The task is to find the strain along [11-20] under uniaxial stress at which MgH2O2 (P-3m1) has a transverse strain of −0.205 %, to within 0.020 %, using calculations with PET-OMat-S+D3(BJ) in UPET. You are limited to the settings -1, -0.5, +0.5 and +1 %, and no runs can be made at values in between.

The first calculation, at −0.5 %, yields 0.085 %. Since the value is too high and a crystal that is stretched in one direction usually shrinks across it, there is no need to test settings on the other side. The next run, at +0.5 %, produces −0.105 %.

If we draw a straight line through the two most recent results, it meets the target near +1.03 %. We therefore run at +1 %, the closest setting we can use, and get −0.197 %. Since the value now falls within the tolerance, no further runs are needed, and the search finishes after three runs.